Target: a density of 5.73 g/cm³ ± 0.01 g/cm³ for CdSe (wurtzite), by adjusting the pressure. Calculations: PBEsol, VASP 6.6.1. Runs are only possible at the settings 0, 0.5, 1 and 1.5 GPa.

The search begins at 0 GPa, with a result of 5.62 g/cm³. So far the result is too low. It is known that pressure raises the density, so 1 GPa is the next setting to try. It gives 5.73 g/cm³. That meets the target of 5.73 g/cm³: at 1 GPa, the result is 5.73 g/cm³, after two runs.